**Dependence of the Young's modulus of CdTe (zinc blende) on share of Cd replaced by Zn**

The aim was to find the share of Cd replaced by Zn at which the Young's modulus of CdTe (zinc blende) reached 63 GPa, within 1 GPa. This was determined by calculations with PBEsol in VASP. Only the settings 0, 25, 50, 75 and 100 % were accessible to the calculations.

A first calculation was carried out at 50 % and gave 48 GPa.

Being too low, the result called for a second run, since one run alone did not indicate the direction. At 75 %, the value was 53 GPa.

Since the last step had not gone far enough, the next run was made beyond it, at 100 %, yielding 63 GPa.

The value was within the tolerance, so the search concluded after three runs.